## Searching among crystals of four elements for a given band gap

Which of 10 crystals of four elements has a band gap of 0.9 eV, within 0.2 eV? The band gap is calculated with HSE06@PBE in GPAW, one candidate at a time. All crystal structures had been relaxed with r2SCAN before these calculations. For all candidates, the mean atomic mass is known in advance:

```
candidate,structure,mean atomic mass (u)
NaCaBO3,C2/c,20.31
Al3InSb3As,Cm,79.50
CsLuCdS3,Cmcm,86.08
Li2ZrSO6,R3,23.32
CaHfAl2O6,R32,36.85
ZrTeH2O6,R-3,31.68
K4HfCS6,Imm2,44.94
Si2GePbO8,P3m1,38.67
Rb2Au2I3Cl3,P1,105.19
Si2SnCO8,Imm2,26.24
```

The mean atomic mass serves as a guide here, since earlier results for crystals of four elements show that a higher mean atomic mass mostly comes with a smaller band gap.

The calculation for Si2SnCO8, the first candidate, yields 4.3 eV.

The value exceeds the target, so the next candidate has a higher mean atomic mass. CsLuCdS3, at 86.08 u, gives 3.7 eV.

Since that is too high, Rb2Au2I3Cl3, with a higher mean atomic mass of 105.19 u, is next. Result: 0.8 eV.

That is the crystal sought. Search complete after three runs.